## Adjustment of the pressure to reach a chosen density for NaSn2BiO6 (P4mm)

This workflow searches for the pressure that brings the density of NaSn2BiO6 (P4mm) to 6.949 g/cm³ (tolerance 0.010 g/cm³). Each run is a MACE-MPA-0 calculation in MACE 0.3.16. No intermediate settings are available, as runs are limited to 0, 1.5, 3 and 4.5 GPa.

The search begins with a run at 1.5 GPa. The result is 6.788 g/cm³. At this point the result is too low. It is known that pressure raises the density, so the search moves to 4.5 GPa, obtaining 6.951 g/cm³. With this value inside the tolerance, the workflow finishes.